We have 10 crystals that contain tin and want one with a formation energy of -2.625 eV/atom, within 0.100 eV/atom. The formation energy is calculated for one candidate at a time, with MACE-MPA-0 using MACE.

The table below lists the mean nearest-neighbour distance of each candidate, taken from earlier calculations.

| candidate | mean nearest-neighbour distance (Å) |
|---|---|
| ZrSn2Pb3O9 (P-3m1) | 2.2123 |
| BaSr2Sn4PbO12 (I4/mmm) | 2.2210 |
| MgGe2SnO7 (C2) | 1.8198 |
| Ge3Sn (P-6m2) | 2.5109 |
| Ni2CuSn (F-43m) | 2.5902 |
| CaSnO2 (R3m) | 2.2043 |
| Ge5Sn7 (P3m1) | 2.6558 |
| ZrHfSn2O8 (P-4m2) | 2.0778 |
| CaLa2SnO6 (R-3) | 2.1719 |
| Ge5Sn (I-4m2) | 2.5167 |

Since earlier results for crystals that contain tin show that a larger mean nearest-neighbour distance mostly goes with a higher formation energy, we can use the mean nearest-neighbour distance to guide the choice.

For the first candidate, Ge5Sn, the formation energy is 0.033 eV/atom. This is too high, so a crystal with a smaller mean nearest-neighbour distance comes next: ZrHfSn2O8, with 2.0778 Å. It gives -2.646 eV/atom. With this result the search ends: this crystal is the one that was looked for.